A target density of states near the Fermi level of 0.405 states/eV per atom for CoNiIr2Si4 (Pm), within 0.005 states/eV per atom, is approached by varying the pressure, with each run computed using LDA in SIESTA 5.4.2. The geometries used here were obtained from an earlier relaxation with PBE. The search was confined to the discrete settings 0, 4, 8 and 12 GPa.

The first run, at 0 GPa, gives 0.306 states/eV per atom.

The value from the first run at an extreme setting was found to be too low, which left settings on one side only. 8 GPa was taken next and gave 0.315 states/eV per atom.

Since the target has not yet been reached, the setting is moved further in the same direction to 12 GPa, where 0.403 states/eV per atom is obtained.

This result is within the tolerance, so the search was concluded.